## Finding the biaxial strain in the (010) plane that gives MgGeN2 (P2_1/c) its wanted band gap

The task: find the biaxial strain in the (010) plane that gives MgGeN2 (P2_1/c) a band gap of 2.46 eV, within 0.01 eV. We use PBEsol in VASP 6.6.1. The available runs use -2, -1, 0, +1 and +2 %, and nothing lies in between.

Starting at +2 %, we find 2.28 eV. The search starts at the end of the available range, but the value there is too low. As a result, every remaining candidate lies on one side, and 0 % comes next. It yields 2.41 eV. A linear estimate from the last two runs puts the target near -0.8 %. We run the nearest available setting, -1 %, and obtain 2.46 eV. The search ends after three runs, at -1 %, where the value of 2.46 eV meets the target of 2.46 eV.

The table lists each of these runs in turn, from first to last.

| strain (%) | band gap (eV) |
|---|---|
| 2 | 2.28 |
| 0 | 2.41 |
| -1 | 2.46 |